## Worked example: tuning the band gap of TiCd2SnO6 (R3) through the biaxial strain in the (0001) plane

Problem: at which biaxial strain in the (0001) plane does the band gap of TiCd2SnO6 (R3) reach 2.07 eV, within 0.01 eV? We answer this with PBEsol calculations in VASP. Calculations are available only at the following settings: -1, 0, +1 and +2 %.

To start, we try -1 %, which gives 2.19 eV.

Our first choice was an extreme setting, and it produced a value that is too high. Only one side of the range is left to search. Running 0 % gives 2.13 eV.

From a linear estimate based on the last two results, the target lies near +1.0 %. At +1 %, the closest setting, the result is 2.06 eV.

With this result inside the tolerance, the search ends after three runs.